**Control of the density of Ca2FeMoSi2 (P-4m2) by pressure**

We determine, with PBEsol in VASP, the pressure at which Ca2FeMoSi2 (P-4m2) attains a density of 4.09 g/cm³ to within 0.02 g/cm³. Calculations are available only at 0, 1.5, 3 and 6 GPa.

A first calculation at 1.5 GPa yields 4.20 g/cm³.

The current value is too high, and pressure raises the density. The search therefore moves to 0 GPa, with 4.10 g/cm³. The result lies within tolerance, so the search stops after two runs.